# Target effective electron mass for Sc2SiGeO7 (Cm): search over biaxial strain in the (010) plane

The aim is to find the biaxial strain in the (010) plane at which the effective electron mass of Sc2SiGeO7 (Cm) reaches 2.368 mₑ, within 0.010 mₑ. This is determined by calculations with PBEsol in VASP 6.6.1. Structural relaxation preceded these calculations and was carried out with PBE. Runs can be performed at 0, +0.8, +1.6 and +2.4 %, and at no other setting.

Starting at 0 %, the calculation returns 2.304 mₑ. The first run used the extreme setting at one end of the available range, and its value was already too low. Only settings on one side of it could therefore raise the value, and the next run used +0.8 %, which gave 2.342 mₑ. Linear estimation from the last two runs places the target near +1.35 %. The closest available setting, +1.6 %, gives 2.401 mₑ. Neither +0.8 % nor +1.6 % gives a result within the tolerance of the target value, although the target of 2.368 mₑ lies between their results and no setting lies between them. The best available result is 2.342 mₑ, at +0.8 %. By linear interpolation, the target would be reached near +1.15 %.